Calculations with revTPSS in VASP were made for one candidate after another, to find among 13 crystals that contain gallium one with a band gap of 0.922 eV within 0.050 eV. The geometries used here came from an earlier relaxation with PBEsol. Each candidate was listed with its mean atomic mass, which was known beforehand.

| candidate | mean atomic mass (u) |
|---|---|
| AlGaSbP (R3m) | 62.4 |
| Li4ZnGaAg2 (R3m) | 47.3 |
| Ga5As2P3 (R3m) | 59.1 |
| GaAgSeS (I2_12_12_1) | 72.2 |
| GaCuO2 (R-3m) | 41.3 |
| GaIn2As3 (I-4m2) | 87.4 |
| AlGaIn2O6 (R3) | 42.2 |
| GaInSbN (Pm) | 80.1 |
| GaIn3AsP3 (Pmm2) | 72.8 |
| Al2GaInSe6 (P-6m2) | 71.2 |
| AlGaIn2S6 (R3) | 51.9 |
| ScGaInN3 (Imm2) | 45.3 |
| Ga2Ag2Se3S (C2) | 78.0 |

The choice of candidates followed earlier results for crystals that contain gallium, in which a higher mean atomic mass mostly came with a smaller band gap. Calculation began with GaIn3AsP3, whose band gap came out at 0.593 eV. This was too low, so a crystal with a lower mean atomic mass came next: AlGaSbP, with 62.4 u. It gave 0.000 eV. AlGaSbP did not follow the expected trend. Its result lay further from the target, showing that more than the mean atomic mass mattered, and the search continued from there. Since the value was below the target, the search moved to a lower mean atomic mass with GaCuO2, at 41.3 u, which gave 0.921 eV. The result matched the target of 0.922 eV within the tolerance, so this crystal was the one sought.